Calculations with MACE-MPA-0 in MACE tell us at which thickness of a film with (11-20) faces the surface energy of CoAg (R-3m) equals 1.024 J/m² within 0.006 J/m². The available runs use 5.4, 6.8, 8.1 and 9.5 Å, and nothing lies in between.

The search begins at 8.1 Å, which gives 0.921 J/m². The result lies below the target, and one run leaves the direction open. We therefore calculate at 6.8 Å and find 0.982 J/m².

Still not far enough, so the search moves further to 5.4 Å, which gives 1.025 J/m². The result falls within the tolerance, which completes the search.